For KLiNb2O6 (R32), a minimum direct gap of 2.08 eV is wanted, with a tolerance of 0.01 eV. The pressure is changed from run to run, and the minimum direct gap is calculated each time with LDA in SIESTA. The structures were not relaxed in these calculations. They had already been relaxed with PBEsol. For this question, the settings at which runs can be carried out are 0, 4, 8 and 16 GPa, and no others.

At 0 GPa, the first run gives 1.82 eV.

The first run was made at an end of the range, and the value obtained was too low. Only the settings on one side therefore remain, so 4 GPa is tried next. It gives 1.91 eV.

If a straight line is drawn through the last two results, the target is reached at about 11.6 GPa. The run is made at the nearest available setting, 8 GPa, and gives 1.98 eV.

A linear estimate from the last two runs puts the target at about 13.7 GPa. Since the nearest setting that can be used is 16 GPa, the next run is made there. It gives 2.08 eV.

The difference from the target, 2.08 eV, is now within the tolerance, so the search can be ended.